**Pressure as a control on the lattice parameter a of YCd4SbO4 (P4/mmm)**

Using PET-OMAD-S in UPET, we searched for the pressure giving a lattice parameter a of 4.65 Å for YCd4SbO4 (P4/mmm), to within 0.01 Å. Only the settings 0, 2.5, 5 and 7.5 GPa were accessible to the calculations.

The search began at 2.5 GPa, with a result of 4.62 Å. So far the value had been too low. As pressure usually shortens the lattice parameters, the search continued at 0 GPa, where the result was 4.65 Å. That result lay close enough to the target of 4.65 Å, so no further runs were made.